## Finding the strain along [001] under uniaxial stress that gives ZrHfO4 (P-4m2) a chosen band gap

We want to know at which strain along [001] under uniaxial stress the band gap of ZrHfO4 (P-4m2) comes to 4.918 eV, allowing a deviation of 0.005 eV. Calculations with SCAN in GPAW give the answer. Before these calculations, the structures had been relaxed with another method, PBEsol. The runs can only be made at the following settings: 0, +1.2, +2.4 and +3.6 %.

We start at +2.4 %. This gives 4.947 eV. We are above the target, but one run cannot tell us the direction. A second run at 0 % gives 4.878 eV.

A linear estimate from the last two runs puts the target near +1.4 %. The nearest setting we can use is +1.2 %. It gives 4.919 eV. Since this is close enough to 4.918 eV, the search is complete.